We want to find, among 11 crystals that contain selenium, one whose minimum direct gap is 0.7 eV to within 0.1 eV. Each candidate is calculated in turn with WC in FLEUR MaX-R8.1. The crystal structures had been relaxed beforehand with PBEsol. For each candidate, the mean atomic mass is known in advance, as listed here.

```json
[
  {"candidate": "Be5CdSe6", "structure": "P3m1", "mean atomic mass (u)": 52.61},
  {"candidate": "CdPbSe2", "structure": "R-3m", "mean atomic mass (u)": 119.39},
  {"candidate": "ZnPbSeS", "structure": "P3m1", "mean atomic mass (u)": 95.90},
  {"candidate": "GeSe", "structure": "R3m", "mean atomic mass (u)": 75.80},
  {"candidate": "Pb2TeSe", "structure": "R-3m", "mean atomic mass (u)": 155.24},
  {"candidate": "Pb5Se2S3", "structure": "R-3m", "mean atomic mass (u)": 129.01},
  {"candidate": "Pb3Te2Se", "structure": "I4/mmm", "mean atomic mass (u)": 159.30},
  {"candidate": "Mg2SeS", "structure": "P3m1", "mean atomic mass (u)": 39.91},
  {"candidate": "Na2Li2SeO", "structure": "R3m", "mean atomic mass (u)": 25.81},
  {"candidate": "Bi2SeO2", "structure": "I4/mmm", "mean atomic mass (u)": 105.79},
  {"candidate": "HgSe", "structure": "P3_221", "mean atomic mass (u)": 139.78}
]
```

For crystals that contain selenium, a higher mean atomic mass mostly goes with a smaller minimum direct gap, as earlier results show. We use this to choose among the candidates.

We begin with Pb5Se2S3, which gives 0.2 eV.

This is too low, so we turn to a crystal with a lower mean atomic mass: Bi2SeO2, with 105.79 u. It gives 1.4 eV.

Joining the two most recent results by a straight line, the target should lie at a mean atomic mass of roughly 119.33 u. We therefore try CdPbSe2 (119.39 u) and obtain 0.7 eV.

This crystal is the one we were looking for, found after three runs.